To find which of 8 aluminium vacancies reaches a defect formation energy of 5.3 eV (within 0.4 eV), I ran r2SCAN+D3(BJ) in the unnamed plane-wave code on one candidate after another. From earlier calculations I already had the outward shift of the neighbours of each candidate:

```
candidate,crystal structure,defect,mean outward shift of neighbours (Å)
Mg2Al3GaO8,R-3m,"Al vacancy, cell of 27 atoms",0.185
AlGaO3,R32,"Al vacancy, cell of 39 atoms",0.168
Al4Se3S,P3m1,"Al vacancy (site 2 of 4), cell of 31 atoms",-0.654
ScAlGa2O6,R3,"Al vacancy, cell of 39 atoms",0.222
AlB2PN2,Cm,"Al vacancy, cell of 35 atoms",0.040
Al4SnO8,C2/m,"Al vacancy (4-fold site), cell of 38 atoms",0.133
TiTaAl2,P4/mmm,"Al vacancy, cell of 31 atoms",-0.022
Nb3AlC2,P6_3/mmc,"Al vacancy, cell of 47 atoms",-0.013
```

For aluminium vacancies, earlier results show that those with a larger outward shift of the neighbours mostly have a higher defect formation energy, so I used that to guide the choice.

For the Al vacancy in AlGaO3, my first candidate, the defect formation energy is 13.1 eV.

This is too high, so a crystal with a smaller outward shift of the neighbours is next: the Al vacancy in TiTaAl2, with -0.022 Å. It gives 3.3 eV.

A linear estimate from the last two results gives an outward shift of the neighbours of roughly 0.017 Å, so I went with the Al vacancy in AlB2PN2 (0.040 Å), the closest left, and got 6.1 eV.

The straight line through the last two points hits the target around an outward shift of the neighbours of 0.022 Å. The Al vacancy in Nb3AlC2 is closest among the rest, with -0.013 Å, and gives 3.5 eV.

After four runs, I have to stop here without a match. Going by the results so far and the rule I used to choose candidates, the crystal I'm after should have an outward shift of the neighbours between -0.013 Å and 0.040 Å, but none of the candidates I haven't tried yet falls in that range. The closest I got was 6.1 eV for the Al vacancy in AlB2PN2.